The question is which biaxial strain in the (111) plane brings the strain normal to the plane of Nb (bcc) to 3.527 %, within 0.300 %. Calculations with CHGNet 0.3.0 in the chgnet package answer it. Runs are available only at -2.4, -1.2, +1.2 and +2.4 %.

First run, at -1.2 %: 2.001 %.

The value is too low. Since a crystal that is stretched in a plane usually gets thinner across it, the next setting is -2.4 %, which gives 3.700 %.

The target was 3.527 %. This result is within tolerance, and the search stops here.

Interpolating between the runs gives about -2.28 % for exactly 3.527 %.